This search targets a lattice parameter a of 3.116 Å, within 0.020 Å, for AlN (wurtzite), varying the share of Al replaced by In. All runs use PBEsol in the unnamed plane-wave code. Runs can be performed at 0, 16.7, 66.7, 83.3 and 100 %, and at no other setting.

At 16.7 %, the first run yields 3.178 Å.

This is above the target, and a single run does not show which way to go, so a second run is made at 66.7 %. It gives 3.392 Å.

A linear estimate based on the last two runs points to about 2 %, and the nearest available setting, 0 %, yields 3.114 Å.

The result agrees with the target of 3.116 Å within the tolerance, so no further runs were made.

The runs described above are given in the table below in chronological order.

```
share replaced (%),a (Å)
16.7,3.178
66.7,3.392
0,3.114
```